I wanted to know at which thickness of a film with (100) faces the electron affinity of Sr5TeSe4 (I4/m) would come to 1.928 eV, within 0.020 eV. This was worked out with HSE06 calculations in the unnamed code. Runs were possible only at the settings 5, 9.9, 14.9 and 19.9 Å, so the calculations were limited to these values.

The first setting tried was 14.9 Å, and the result was 2.059 eV. The value was above the target. Since one run could not show the direction, a second run was made at 9.9 Å, which gave 1.941 eV. As this was close enough to 1.928 eV, the search was finished.